### Which biaxial strain in the (001) plane brings SrLi2Nb2O7 (I4/mmm) to the target mean nearest-neighbour distance?

Using PBE in CP2K 2026.2, we look for the biaxial strain in the (001) plane at which SrLi2Nb2O7 (I4/mmm) has a mean nearest-neighbour distance of 2.0648 Å, give or take 0.0008 Å. The workflow supports runs at -1, 0, +1 and +2 % and at no other settings.

We start at 0 %, which gives 2.0542 Å. So far the result is too low. We know that stretching a crystal usually moves its atoms apart, and that points the search toward +1 %. The run with +1 % gave 2.0595 Å. The linear estimate from the last two runs is about +2.0 %. The nearest setting we can use is +2 %, and it gives 2.0653 Å. That falls within the tolerance, which finishes the search after three runs.

All of the runs mentioned above are gathered in the following table, in the order they were made.

\begin{tabular}{lr}
\hline
strain (\%) & mean nearest-neighbour distance (Å) \\
\hline
0 & 2.0542 \\
1 & 2.0595 \\
2 & 2.0653 \\
\hline
\end{tabular}